### Finding a crystal with a chosen density among crystals that contain calcium

Among 14 crystals that contain calcium, one with a density of 7.8 g/cm³ is sought. The tolerance is 0.2 g/cm³. Calculations run one by one with SIESTA and PW91.

The mean atomic mass of each candidate is already known. The table lists it.

| candidate | structure | mean atomic mass (u) |
|---|---|---|
| Cs2CaHgF6 | Fm-3m | 62.05 |
| CaBr2 | Pnnm | 66.63 |
| CaCu5 | P6/mmm | 59.63 |
| CsCaF3 | cubic perovskite | 46.00 |
| SrCaPb2O6 | P4/mmm | 63.81 |
| Ca3GeAs | Pm-3m | 53.56 |
| Ca3GeN | Pm-3m | 41.37 |
| CaBi3 | Cu3Au type | 166.75 |
| SrCaSn2O6 | P4/mmm | 46.11 |
| CaMg2Sb2 | P-3m1 | 66.44 |
| CaGaGeH | P3m1 | 45.86 |
| CaMnBi2 | P4/nmm | 128.24 |
| Ca2Ti2SO5 | Amm2 | 28.79 |
| SrCaHf2O6 | P4/mmm | 58.07 |

Among crystals that contain calcium, a higher mean atomic mass mostly goes with a higher density. This rule comes from earlier results. It is used to pick the next candidate.

First, Ca2Ti2SO5 is calculated. It gives 3.3 g/cm³. The result falls short. Next comes CaMnBi2, with a higher mean atomic mass of 128.24 u. The calculation gives 7.7 g/cm³. This crystal meets the target of 7.8 g/cm³. The search ends here.